The target is a mean nearest-neighbour distance of 2.720 Å for Cd3Te2Se (I-4m2), with a tolerance of 0.001 Å. The strain along [100] under uniaxial stress is varied, and each setting is calculated with PET-OMAD-S in UPET 0.3.1. Only the values -3.6, -2.4, -1.2 and 0 % can be sampled in the calculations.

The search begins at 0 %, which gives 2.732 Å. The value so far is too high. We know that stretching a crystal usually moves its atoms apart. The next run therefore used -1.2 %. It gave 2.728 Å.

A linear estimate from the last two runs puts the target near -3.6 %. The closest setting is -3.6 %. It gives 2.720 Å. The value is within the tolerance. No further runs are needed. The search took three runs.